We want to find, among 11 crystals of space group I-4m2, one with a maximum zone-centre phonon frequency without LO shift of 456.5 cm⁻¹ give or take 60.0 cm⁻¹. Each candidate is calculated in turn using UPET with PET-MAD-S 1.6. Each candidate's volume per atom is known from previous calculations and is listed below.

```
candidate	volume per atom (Å³)
GaIn2SbAs2	28.5
HfBN2Cl	13.6
Al3Ga2P5	20.4
ZnPb2Te3	40.0
Al2GaAsP2	21.2
ZrBN2Cl	13.8
In2AgBiSe2	31.3
WMoC	12.4
Hf2TiNbN4	11.0
ScGeSbS4	22.1
TiBN2Cl	12.1
```

Among crystals of space group I-4m2, a larger volume per atom has mostly gone with a lower maximum zone-centre phonon frequency without LO shift in earlier results, and the search uses this to choose candidates.

To begin, we calculate ScGeSbS4 and obtain 307.3 cm⁻¹.

Since we fell short, the next choice is Al3Ga2P5, with a smaller volume per atom of 20.4 Å³. Its result is 481.7 cm⁻¹.

This crystal meets the target within the tolerance. The search took two runs in total.